Aim: find the biaxial strain in the (010) plane at which WMo3S8 (Imm2) has a mean nearest-neighbour distance of 2.4218 Å, within 0.0010 Å. Calculations with optB88-vdW in CP2K. Available settings for the runs: -2, -1, 0, +1 and +2 %. No other values can be run.

The first calculation, at 0 %, yields 2.4287 Å. The value is too high. Stretching a crystal usually moves its atoms apart, so the search moves to -2 %, which gives 2.4155 Å. Straight-line estimate: -1.0 %. Next run at the nearest available setting, -1 %. Result 2.4219 Å. The target was 2.4218 Å, and this result is within tolerance. Done.